The question is at which biaxial strain in the (100) plane the density of BiVO4 (I4_1/amd) reaches 6.396 g/cm³, within 0.010 g/cm³. Calculations with HSE06 in VASP answer it. Only the settings -1.6, -0.8, 0, +0.8 and +1.6 % are available for runs.

A first calculation at 0 % yields 6.270 g/cm³.

The value so far is too low. It is known that stretching a crystal usually lowers its density. The next setting is chosen on the side this points to. That setting is -1.6 %. It gives 6.402 g/cm³.

This value counts as a match for the target of 6.396 g/cm³. The search ends here.

The exact target of 6.396 g/cm³ corresponds to roughly -1.527 %. This follows from interpolation between the runs.